### Which of the crystals of space group Pm has the wanted transverse speed of sound

We have 10 crystals of space group Pm. We want one whose transverse speed of sound is 2.53 km/s, give or take 0.20 km/s. Candidates are calculated one by one with PET-MAD-S 1.6 in UPET. Below is the mean nearest-neighbour distance for each candidate. These values come from earlier calculations.

| candidate | mean nearest-neighbour distance (Å) |
|---|---|
| Sc2Sb2Te5Se | 2.87 |
| Al2Ga2P3N | 2.15 |
| Ti3VB4 | 2.06 |
| Al6As5P | 2.43 |
| Zn8Te5Se2S | 2.50 |
| Ti4NbRuC3N3 | 2.11 |
| Al2Ga4In2As5N3 | 2.14 |
| Y2GaBP4 | 2.28 |
| Sc6Al3InN10 | 2.15 |
| Zn3Cd3Te4SeS | 2.58 |

Earlier results for crystals of space group Pm show a pattern. Those with a larger mean nearest-neighbour distance mostly have a lower transverse speed of sound. This guides our choice. Start with Sc6Al3InN10. The calculated transverse speed of sound is 5.64 km/s. This is above the target. Next comes Zn3Cd3Te4SeS, whose mean nearest-neighbour distance is larger: 2.58 Å. It gives 1.84 km/s. Drawing a straight line through the last two results suggests a mean nearest-neighbour distance of about 2.50 Å. Next is Zn8Te5Se2S, which comes nearest with 2.50 Å. It returns 2.17 km/s. The last two results, joined by a straight line, point to a mean nearest-neighbour distance of roughly 2.41 Å. Next: Al6As5P (2.43 Å), result 3.43 km/s. The search ends here without a match. The results so far and the rule behind the search suggest that the wanted crystal should have a mean nearest-neighbour distance between 2.43 Å and 2.50 Å. None of the untried candidates falls in that range. The closest result was that of Zn8Te5Se2S, at 2.17 km/s.